Calculations with PBE+D3(BJ) in GPAW 26.7.0 were used to find at which pressure the lattice parameter a of HfSn2S6 (C2/m) came to 12.36 Å, within 0.04 Å. Only the settings 0, 1.5, 3, 4.5 and 6 GPa were open to calculation.

The run at 0 GPa came first and gave 13.16 Å. It was known that pressure usually shortens the lattice parameters. As the value was too high, 3 GPa was chosen next, and it gave 12.62 Å. A straight line through the last two runs reached the target at about 4.4 GPa. The nearest available setting, 4.5 GPa, gave 12.46 Å. From the last two runs, a linear estimate placed the target at roughly 5.4 GPa. The nearest setting available was 6 GPa, which gave 12.33 Å. The target of 12.36 Å was thereby met within the tolerance, and the search ended after four runs.